The aim is to find the biaxial strain in the (0001) plane at which the mean nearest-neighbour distance of TaNbC2 (R-3m) reaches 2.209 Å, within 0.002 Å. Calculations with PET-MAD-S 1.6 in UPET 0.3.1 are used to answer this. The choice is limited to -3, -1.5, 0, +1.5 and +3 %, because runs were possible only at these settings.

The first run, at 0 %, gives 2.230 Å. Up to this point the value was too high. It is known that stretching a crystal usually moves its atoms apart, so the search moved to -3 % and obtained 2.208 Å. This meets the target within the tolerance, which ended the search.